For GaInO3 (R-3), the task is to locate the pressure that gives a density of 6.950 g/cm³, with a tolerance of 0.030 g/cm³. The runs are done with PET-OMAD-S in UPET. The calculations can only be run at the following settings: 0, 4, 8 and 16 GPa.

Our first run is at 8 GPa. It gives 7.182 g/cm³. Our current result is too high. We know from physics that pressure raises the density. This points to 0 GPa as the next setting, and the calculation gives 6.899 g/cm³.

The target thus lies between the results at 0 GPa and 8 GPa, so the next run is at 4 GPa, between the two. It gives 7.045 g/cm³. No setting meets the tolerance. The target of 6.950 g/cm³ falls between the results for the neighbouring settings 0 GPa and 4 GPa, and there is no setting between these two to try. Of the two, 0 GPa comes closer, giving 6.899 g/cm³. Interpolating linearly, we would expect the target near 1.4 GPa.